We want the strain along [110] under uniaxial stress at which TiO2 (I4_1/amd) has a minimum direct gap of 4.029 eV, with a tolerance of 0.005 eV. Each run is a G0W0@PBEsol calculation in VASP 6.6.1. The structures used here are not relaxed with the same method. They were relaxed earlier with PBEsol. For this question, the set of allowed settings is fixed: -2, -1, 0, +1 and +2 %.

The first setting tried is -1 %, which gives 4.078 eV.

The result is too high, and one point does not give a direction. A second run at +1 % gives 4.030 eV.

This lies within the tolerance around the target, and the search is complete after two runs.